**Crystals that contain cobalt screened for a target Debye temperature**

Which of 11 crystals that contain cobalt has a Debye temperature of 595.44 K, within 7.00 K? To answer this, the Debye temperature was calculated for one candidate at a time with r2SCAN in the unnamed plane-wave code.

For each candidate, the known mean atomic mass is given in the following table.

```
candidate   structure  mean atomic mass (u)
Co3Ni2Pt     I4_1/amd                  81.5
TiNbCo6         P-6m2                  61.8
Nb3V3CoRh          R3                  74.2
ZnFe2Co4Si     P4/nmm                  55.1
Co2IrSn3         Cmmm                 111.0
Ti2CoW         P4/mmm                  84.6
CoSi2          I4/mmm                  38.4
CoSn           P6/mmm                  88.8
FeCo        CsCl type                  57.4
CdCo2Si        P4/mmm                  64.6
LiCoIrSi         R-3m                  71.5
```

Among crystals that contain cobalt, a higher mean atomic mass has mostly gone with a lower Debye temperature in earlier results, and the choice of candidates follows this trend.

For Co2IrSn3, the first candidate, the result is 355.12 K. Since the value falls short, a candidate with a lower mean atomic mass comes next. That is ZnFe2Co4Si (55.1 u), which gives 537.10 K. Since the value is below the target, the next choice is CoSi2, whose mean atomic mass is lower at 38.4 u. The result is 591.26 K. The search thus ends with this crystal, which meets the target within the tolerance.